What share of In replaced by Al brings the density of In4BP5 (Cm) to 3.6 g/cm³? We accept anything within 0.1 g/cm³ and find it with vdW-DF-C09 calculations in SIESTA 5.4.2. The list of possible settings is short: 0, 25, 50, 75 and 100 %. Nothing outside that list can be run.

Starting at 100 %, we get 2.4 g/cm³.

Starting at the edge of the available settings gave a value below what we want. Nothing lies past that edge, so the search can only continue inward, with 50 %. That run gives 3.6 g/cm³.

That falls within the tolerance, so we are done.